At what biaxial strain in the (001) plane does ZrZn4Sb2As2 (P4/mmm) reach a density of 6.465 g/cm³, within 0.020 g/cm³? Calculations with PET-OMAD-S in UPET can answer that, as follows. The set of settings is fixed at -3, -1.5, 0, +1.5 and +3 %, and runs outside that set are not possible.

Starting at 0 %, the calculation gives 6.332 g/cm³. So far the result is too low, and because stretching a crystal usually lowers its density, the search moves to -3 %. That run gives 6.568 g/cm³. Fitting a straight line to the last two runs gives roughly -1.7 %. Taking the nearest available setting, -1.5 %, the result is 6.452 g/cm³. This result is close enough to 6.465 g/cm³, and the search ends after three runs.